The volume per atom of Cd5Se2S3 (R3m) is to be brought to 26.44 Å³, within 0.04 Å³, by choosing the biaxial strain in the (0001) plane. LDA calculations in CP2K 2026.2 are used. The possible settings are 0, +1, +2 and +3 %. Values between them were not calculated.

The first run is made at +2 %. The result is 26.17 Å³. The last result was too low. In general, stretching a crystal usually gives it more volume. This led to +3 % as the next setting, with a result of 26.45 Å³. The result lies within the tolerance. No further runs were needed.